**Locating the pressure at which Al3Ga4InSb8 (R3m) attains a prescribed lattice parameter a**

We ask what pressure brings the lattice parameter a of Al3Ga4InSb8 (R3m) to 4.3163 Å, allowing a deviation of 0.0070 Å. The answer is sought through calculations with CHGNet 0.3.0 in the chgnet package. At our disposal are runs at the settings 0, 1, 2 and 4 GPa and at no others, and it is within this set that the answer has to be found.

At 0 GPa, the starting point, the result is 4.4000 Å.

It is known that pressure usually shortens the lattice parameters. With the current value too high, this fixes the side on which the search must continue, and the run with 2 GPa returned 4.3174 Å.

This lies within the tolerance, and the search ends here.